## Screening crystals of space group I4/mmm by maximum atomic spin moment

Which of 12 crystals of space group I4/mmm has a maximum atomic spin moment of 4.7 μB, within 0.2 μB? We calculate the maximum atomic spin moment for one candidate at a time with PBE+U in VASP 6.6.1.

Known values of the volume per atom from earlier calculations are given for all candidates in the table below.

| candidate | volume per atom (Å³) |
|---|---|
| K3Ni2F7 | 14.68 |
| Sr5Fe2BiO10 | 14.74 |
| Y4Ni3O10 | 11.28 |
| CsNa2Fe2F7 | 15.28 |
| BaEu3I8 | 44.43 |
| Li5Ni2O2F5 | 8.77 |
| Sr3Co2O5F2 | 13.35 |
| KMn2Tl2F7 | 17.18 |
| Sr4VMn2O10 | 12.55 |
| BaEu2Rh4Ge16 | 20.83 |
| RbNa2Fe2F7 | 14.79 |
| VCr3F12 | 14.80 |

Within crystals of space group I4/mmm, earlier results show that the maximum atomic spin moment is mostly larger when the volume per atom is larger. Candidates are chosen with this in mind. We start with Sr3Co2O5F2 and obtain a maximum atomic spin moment of 2.1 μB. The value is too low. BaEu2Rh4Ge16, with a larger volume per atom of 20.83 Å³, comes next and gives 6.7 μB. The last two results, joined by a straight line, point to a volume per atom near 17.58 Å³. Running KMn2Tl2F7, whose volume per atom of 17.18 Å³ is the nearest among those left, gives 4.7 μB. This crystal meets the target of 4.7 μB, and the search stops here.